We are looking for a crystal with a density of states near the Fermi level of 3.769 states/eV per atom, give or take 0.100 states/eV per atom, among 15 films that contain cerium. Each candidate is calculated in turn with PBEsol, using VASP.

Values of mean nearest-neighbour distance already calculated for the candidates:

```
candidate        crystal structure                     film  mean nearest-neighbour distance (Å)
Ce2TeS(001)                      –   12 Å, S at the surface                                 2.92
CePt2Si2(100)               P4/nmm                    4.2 Å                                 2.50
Ce2SO2(11-20)                P-3m1                    3.9 Å                                 2.28
CeTe(001)                        –  12 Å, Te at the surface                                 3.09
CeNi2B2C(100)               I4/mmm                    3.6 Å                                 1.81
CeS(110)                 rock salt                    9.9 Å                                 2.76
CeNi2Ge2(100)               I4/mmm                    4.1 Å                                 2.38
Ce2AlFe2Si(100)                  –   8 Å, Al at the surface                                 2.43
Ce2AsP(11-20)                 R-3m                    4.1 Å                                 2.73
LaCeMg2(110)               Heusler                    5.4 Å                                 3.17
Ce2PTe(001)                      –   12 Å, P at the surface                                 2.93
Ce2ZnCu3(010)                   Cm                    8.8 Å                                 2.59
Ce2TeN(001)                      –   12 Å, N at the surface                                 2.52
CeAgSb2(100)                P4/nmm                    6.5 Å                                 2.93
CeLu2Hf3N6(110)                  –   7 Å, Lu at the surface                                 2.26
```

For films that contain cerium, earlier data show a higher density of states near the Fermi level mostly accompanying a larger mean nearest-neighbour distance. That trend informs which candidate comes next.

1. We begin with Ce2SO2(11-20). Its density of states near the Fermi level is calculated as 2.731 states/eV per atom.
2. The value falls short, so we pick Ce2ZnCu3(010), with a larger mean nearest-neighbour distance of 2.59 Å. Result: 2.091 states/eV per atom.
3. The result for Ce2ZnCu3(010) moved away from the target, against the rule of thumb, so mean nearest-neighbour distance is not all that counts. The search goes on. As the result is below the target, the next candidate should have a larger mean nearest-neighbour distance. CeTe(001), at 3.09 Å, comes out at 3.832 states/eV per atom.

That is the one. Three runs in all.